### Screening crystals of space group P-1 by band gap

Task: among 13 crystals of space group P-1, find one with a band gap of 0.61 eV, within 0.07 eV. I compute one candidate at a time, using r2SCAN+D3(BJ) in VASP. The formation energy of every candidate is already known from earlier calculations. I list them here.

| candidate | formation energy (eV/atom) |
|---|---|
| HfSnCl8 | -1.6495 |
| PBr2 | -0.5254 |
| H7C14N2Cl | 0.0206 |
| Ge3Se2S4 | -0.2876 |
| TeH5C9ClO | -0.0960 |
| Sn3Se4S2 | -0.4843 |
| CuPbH12N2O6 | -0.8027 |
| TeH2C6S2I2 | 0.2302 |
| Hf3Se2S4 | -1.7839 |
| H5SeC9ClO | -0.1243 |
| CuGeH12N2O6 | -0.9297 |
| CuSiH12N2O6 | -1.0644 |
| CuSnH12N2O6 | -0.9304 |

Earlier results for crystals of space group P-1 show that those with a higher formation energy mostly have a smaller band gap. I use this to choose candidates. I begin with CuSiH12N2O6 and get a band gap of 1.50 eV. That is above the target. Next is Ge3Se2S4, with a higher formation energy of -0.2876 eV/atom. Result: 0.60 eV. This crystal fits, which ends the search.